Which biaxial strain in the (0001) plane yields a minimum direct gap of 1.613 eV (within 0.004 eV) for La2ZnP2Te (P-6m2)? We answer with PBE calculations in VASP. The set of possible settings consists of -0.75, 0, +0.75 and +1.5 % and nothing in between.

We begin with +1.5 %. The result is 1.639 eV. We start at the end of the available settings, and the value comes out too high. The remaining settings all lie on one side, so we take 0 % next and find 1.588 eV. Through the last two results, a straight line hits the target near +0.74 %. At +0.75 %, the nearest setting we can use, we get 1.616 eV. The search ends at +0.75 %, where the value of 1.616 eV meets the target, after three runs.

Here are all the runs from the steps above, listed in the order in which they run.

```
strain (%)  minimum direct gap (eV)
1.5                           1.639
0                             1.588
0.75                          1.616
```